The density across crystals that contain hydrogen and how to locate a target value

We have 14 crystals that contain hydrogen and want one with a density of 9.1 g/cm³, give or take 0.1 g/cm³. The density is calculated with PBEsol, using VASP, for one crystal at a time. The table below lists the mean atomic mass of each candidate, which is already known.

| candidate | structure | mean atomic mass (u) |
|---|---|---|
| KLaZnH6 | P3m1 | 28 |
| KP2HO6 | R32 | 20 |
| Li2H4BrClO2 | P2_1/m | 17 |
| BaCaLi2H6 | Fm-3m | 20 |
| Li2AgHF2 | P-3m1 | 27 |
| Ba2H3NO6 | P-62m | 32 |
| CaGeH6 | R-3 | 15 |
| LiBiH6 | R-3 | 28 |
| LiAuH2S2 | Pm | 45 |
| LiAg3H4F8 | R-3m | 30 |
| CsHClF | Ima2 | 47 |
| SrHBr | P4/nmm | 56 |
| MnMoH | P3m1 | 51 |
| K4H3F | Pm-3m | 22 |

Earlier results for crystals that contain hydrogen show that those with a higher mean atomic mass mostly have a higher density. We use this to guide the choice. The search starts at Li2AgHF2, and the density we obtain is 4.5 g/cm³. To bring the result up, we pick a crystal with a higher mean atomic mass, namely MnMoH at 51 u. The calculation gives 9.1 g/cm³. This crystal meets the target of 9.1 g/cm³ within the tolerance, so it is the one we were looking for. The search took two runs.